For Ni (fcc) we are looking for the biaxial strain in the (110) plane that gives a magnetocrystalline anisotropy energy of 0.009 meV/atom, with a tolerance of 0.001 meV/atom. The calculations use PBEsol in VASP. Keep in mind that runs are possible only at 0, +0.5, +1 and +1.5 %, and at no other setting.

We begin at 0 %, which gives 0.000 meV/atom. Since the first run sat at one end of the range and its value was already too low, there is only one direction left to go. So we move to +0.5 %, which gives 0.009 meV/atom. This result is close enough to the target of 0.009 meV/atom, which ends the search.